Finding the pressure that gives Si4GeSnO12 (C2) the wanted lattice parameter b

Task: find the pressure at which the lattice parameter b of Si4GeSnO12 (C2) reaches 4.69 Å, within 0.02 Å. Each trial is a PBE calculation in CP2K 2026.2. Keep in mind that calculations are possible at 0, 2, 4 and 8 GPa only.

We start at 0 GPa and obtain 4.92 Å. So far the result is too high, and it is known that pressure usually shortens the lattice parameters. The search therefore continues with 4 GPa and obtains 4.74 Å. Since the last step did not go far enough, we continue to 8 GPa and get 4.62 Å. Between the neighbouring settings 4 GPa and 8 GPa, the results bracket 4.69 Å, yet both miss the tolerance. Of the two, 4 GPa comes closest with 4.74 Å. Interpolating linearly, the target would be reached near 5.7 GPa.

To summarise, the next table shows all of these runs in the order they were performed.

| pressure (GPa) | b (Å) |
|---|---|
| 0 | 4.92 |
| 4 | 4.74 |
| 8 | 4.62 |